**Screening crystals that contain lithium by their band gap**

We search among 13 crystals that contain lithium for one whose band gap equals 3.50 eV to within 0.20 eV. Each candidate is calculated in turn, using LDA in SIESTA.

The following table gives the known mean atomic mass of each candidate.

| candidate | structure | mean atomic mass (u) |
|---|---|---|
| Li6BrClO2 | P4/mmm | 18.90 |
| Li2O | rutile | 9.96 |
| Li2PbAsP | P4mm | 65.40 |
| LiZr4CuSb6 | I-42m | 97.16 |
| Li2InAu | F-43m | 81.42 |
| Li2AuSb | F-43m | 83.15 |
| Li8HfO6 | R-3 | 22.00 |
| LiZnP | half-Heusler | 34.43 |
| Na3LiO2 | R-3m | 17.98 |
| Li5In4 | P-3m1 | 54.89 |
| LiInGe | half-Heusler | 64.80 |
| LiGaTe2 | I-42d | 82.97 |
| Li3As | P6/mmm | 23.94 |

In earlier results for crystals that contain lithium, a higher mean atomic mass has mostly been accompanied by a smaller band gap. We use this trend to decide which of the candidates to examine.

The search begins with LiGaTe2, which yields 1.74 eV. Since the value lies below the target, we turn to a crystal with a lower mean atomic mass, namely Li5In4 with 54.89 u, and obtain 0.00 eV. Contrary to the rule of thumb, Li5In4 takes us further from the target. The mean atomic mass evidently does not decide everything, and we carry on. Since the value lies below the target, we turn to a crystal with a lower mean atomic mass, namely Li2O with 9.96 u, and obtain 3.47 eV. This is within the tolerance around the target of 3.50 eV, so the crystal sought has been found.